The question is at which share of Si replaced by Ru the lattice parameter a of Si2N2O (Cmc2_1) reaches 9.31 Å, within 0.02 Å. Calculations with SevenNet-0 in SevenNet 0.13.0 answer it. The available runs are limited to 0, 6.25, 12.5 and 25 %.

A first run is made at 12.5 %. The result is 9.16 Å.

The result is too low, but one run cannot show which way to move. A second run at 25 % gives 9.31 Å. The result is close enough to the target. The search took two runs.